## Finding a match for a given shear modulus in crystals of space group P2_1/c

Search among 12 crystals of space group P2_1/c for a shear modulus of 48 GPa, tolerance 3 GPa. Method: PET-MAD-S 1.6 in UPET, one candidate per run.

Volume per atom for each candidate, known from earlier calculations:

| candidate | volume per atom (Å³) |
|---|---|
| LiScI2N2 | 28.392 |
| BeAgN | 11.558 |
| PdPtTe4 | 24.998 |
| LiScN2F2 | 11.618 |
| Al4RuOs | 13.922 |
| LiScBr2N2 | 23.589 |
| CdSb4 | 32.682 |
| ZnSiN2 | 10.816 |
| HfWO4 | 11.914 |
| LiScN2Cl2 | 20.380 |
| IrSnSe | 20.346 |
| Na3YF6 | 14.039 |

The choice follows a trend seen in earlier results. For crystals of space group P2_1/c, those with a larger volume per atom mostly have a lower shear modulus. Start: LiScN2F2, with a shear modulus of 35 GPa. Too low, so we look for a smaller volume per atom. ZnSiN2 has 10.816 Å³. It gives 92 GPa. Too high. We choose BeAgN, with a larger volume per atom of 11.558 Å³. It gives 38 GPa. Summary after three runs: the wanted crystal should have a volume per atom from 10.816 Å³ to 11.558 Å³. This estimate comes from the results and the search rule. No remaining candidate fits the interval. The best result was 38 GPa, for BeAgN.